We search for the biaxial strain in the (0001) plane at which the mean nearest-neighbour distance of TiTaAlC (P-3m1) reaches 2.3513 Å within 0.0020 Å, using PET-OMat-S calculations in UPET 0.3.1. The available settings are limited to -3, -1.5, 0, +1.5 and +3 %.

We start at 0 % and obtain 2.3292 Å. We know that stretching a crystal usually moves its atoms apart. As the present value is too low, the search continues with +3 % and obtains 2.3521 Å. This value is within the tolerance, which ends the search.